For CdO (rock salt), I need the share of Cd replaced by Zn that brings the volume per atom to 10.236 Å³, within 0.200 Å³. The runs use PBEsol in the unnamed code. My choice is limited to 0, 25, 50, 75 and 100 %.

Starting point 25 %. Result: 12.232 Å³. The result is too high. With only one point I do not know which way to move, so I run 75 %: 10.659 Å³. The last two points, joined by a straight line, put the target near 88 %. Closest available: 100 %. It gives 9.697 Å³. The search ends without a match. 75 % and 100 % are neighbouring settings whose results bracket 10.236 Å³, yet both miss the tolerance. I keep 75 % as the closest, at 10.659 Å³. Interpolating linearly, 10.236 Å³ would be reached at about 86 %.